## Finding the pressure that gives AlAs (zinc blende) the wanted minimum direct gap

For AlAs (zinc blende), the minimum direct gap should come to 2.73 eV, within 0.02 eV, and the task is to find the pressure that does this. Calculations are made with r2SCAN in GPAW. The setup allows runs at 0, 1, 2 and 4 GPa, with no settings in between or beyond these.

Starting at 0 GPa, the calculation gives 2.62 eV. The value from the first run, taken at an end of the range, was too low. The settings left to try all lie on the same side of it. Of these, 2 GPa is next, with a result of 2.83 eV. Linearly, the last two runs point to about 1.0 GPa. The run at 1 GPa, as close as the settings allow, gives 2.73 eV. This meets the target of 2.73 eV within the tolerance, which ends the search.